## HfSiC2 (R3m): determination of the biaxial strain in the (0001) plane required for a specified band gap

The aim is to establish, by mBJ calculations in VASP, the biaxial strain in the (0001) plane at which the band gap of HfSiC2 (R3m) equals 2.04 eV to within 0.01 eV. All structures were first relaxed at the PBE level. Runs are limited to 0, +0.75, +1.5 and +2.25 %, and no intermediate settings are available.

We began at 0 %, which gives 1.95 eV. The initial run was made at a limit of the range, and its value is below the target. With only one side left to explore, the next run is +1.5 %. The result is 2.01 eV. On a linear estimate the target lies at roughly +2.25 %, so the next run was at +2.25 %. It gives 2.04 eV. The value falls within tolerance, which concludes the search after three runs.